Which of the crystals of three elements has the band gap we want?

Among 11 crystals of three elements, we want one whose band gap comes to 5.11 eV, within 0.20 eV. The calculations use PBEsol0 in VASP, one candidate at a time. Keep in mind that the structures were first relaxed with PBEsol, and only then were the values calculated with another method.

Before we start, the table shows the known mean atomic mass of every candidate.

```
candidate         mean atomic mass (u)
Zn2TeSe (P3m1)                    84.3
AlCuCl4 (P-42c)                   38.7
ScTaO4 (P2/c)                     48.3
Hg4Se3S (P-43m)                  133.9
TaBiO4 (Cmmm)                     75.7
GaIn2N3 (I4/mmm)                  56.9
GaInSb2 (P-4m2)                  107.0
ZrHfO4 (Cmmm)                     55.6
ZnSiN2 (R3m)                      30.4
ScNbO4 (P2/c)                     33.6
Ce2HfO6 (P-3m1)                   61.6
```

Earlier results tell us something useful about crystals of three elements: when the mean atomic mass is higher, the band gap is mostly smaller. This guides which candidate we pick. Our first candidate, Hg4Se3S, gives 0.83 eV. We are below the target, which points to a lower mean atomic mass. The next candidate is Ce2HfO6, with a mean atomic mass of 61.6 u, and it gives 4.08 eV. A straight line through the last two results puts the target at a mean atomic mass of about 38.7 u. Of the crystals left, AlCuCl4 comes nearest, with 38.7 u, and it gives 5.16 eV. This crystal meets the target of 5.11 eV, so no more candidates need to be checked. In total the search took three runs.